Finding the share of Ru replaced by Ni that gives AlRu (CsCl type) a chosen density

We want to find the share of Ru replaced by Ni at which the density of AlRu (CsCl type) reaches 8.007 g/cm³, within 0.100 g/cm³. To answer this, we run PBEsol calculations in VASP 6.6.1. Only the following settings can be computed: 0, 25, 50, 75 and 100 %.

Our starting point is 25 %. There the result is 7.592 g/cm³. The result falls short of the target, and we do not yet know which way to go. So we try 75 %, where the value is 6.586 g/cm³.

A linear estimate from the last two runs points to about 4 %. The nearest setting we can use is 0 %, and it gives 8.064 g/cm³. With this, the target of 8.007 g/cm³ is met within the tolerance, and we stop.